Calculations with PBEsol in VASP 6.6.1 are used to find the strain along [0001] under uniaxial stress at which the minimum direct gap of Zn3AlGaO6 (R3m) comes to 1.201 eV, within 0.010 eV. For this question, results can be obtained at -3, -1.5, 0, +1.5 and +3 % only.

A first run was made at 0 %, giving 1.281 eV. As the value is too high and the direction could not yet be judged, a second run was carried out at −3 %. A value of 1.409 eV was obtained. According to a straight line through the last two points, the target lies at about +1.9 %. A run at the nearest setting, +1.5 %, yielded 1.204 eV. As the target is reached within the tolerance, the search is stopped. Three runs were made in all.